**Finding a crystal with the right band gap among crystals that contain gallium**

Using PBE in VASP, we calculate the band gap of one candidate at a time, looking among 9 crystals that contain gallium for one that gives 1.0 eV within 0.1 eV. Before starting, it helps to list what we already know: the mean atomic mass of every candidate.

```
candidate     structure  mean atomic mass (u)
Al3GaIn2P6         P31m                 47.18
GaAlSb2            Ima2                 85.06
Al2Ga3SbAs4        Imm2                 68.46
GaHO2              Pnma                 25.68
Ga3BiO7             R3m                 48.19
Ga5InSb3As3          Cm                 87.79
Nb3AlGa2N8           Pm                 39.80
Al2Ga2SbAs2P       Amm2                 62.00
GaIn2AsP2          P4mm                 72.71
```

When we look at earlier results for crystals that contain gallium, a higher mean atomic mass tends to go with a smaller band gap. That gives us a sensible way to choose. Our first calculation is for GaIn2AsP2, with a result of 0.0 eV. The result is below the target. Following the rule of thumb, we move to a lower mean atomic mass and choose Ga3BiO7 (48.19 u), which gives 0.4 eV. To bring the value up toward the target, we try Nb3AlGa2N8, with a lower mean atomic mass of 39.80 u. The result is 1.6 eV. If the mean atomic mass and the result were linked by a straight line, the target would sit at about 43.99 u. We choose Al3GaIn2P6, whose mean atomic mass of 47.18 u is closest, and get 1.5 eV. The search is now finished, and it has not found the crystal we were after. From the rule behind the search and the values computed so far, the mean atomic mass should fall between 47.18 u and 48.19 u. Checking the remaining candidates shows that none of them is in this range. The nearest result came from Al3GaIn2P6, at 1.5 eV.